The target is a mean nearest-neighbour distance of 2.011 Å for ThReB4 (Cmmm), within 0.001 Å, and the variable to adjust is the biaxial strain in the (001) plane. Each run was a calculation with PBEsol in the unnamed plane-wave code. It should be said that runs could only be carried out at -1, 0, +1 and +2 %, and no intermediate settings were considered.

Starting at 0 % gives a value of 2.021 Å.
It is known that stretching a crystal usually moves its atoms apart. As the result up to this point was too high, this pointed towards −1 %, which gave 2.011 Å.
This is within the tolerance, so the search ended here.